Which biaxial strain in the (100) plane brings the band gap of Ca2SiO4 (I4/mmm) to 4.424 eV, give or take 0.005 eV? Runs with BEEF-vdW in VASP settle it. The available runs cover -1, 0, +1 and +2 % and nothing in between.

We start at -1 % and obtain 4.520 eV. An extreme setting was tried first, and the result was too high. The settings on the far side of it do not exist, so the search turns to +1 %. This run gives 4.460 eV.

Drawing a straight line through the last two points puts the target near +2.2 %. The closest setting we can use is +2 %, and it yields 4.426 eV. This lies close enough to the target to end the search.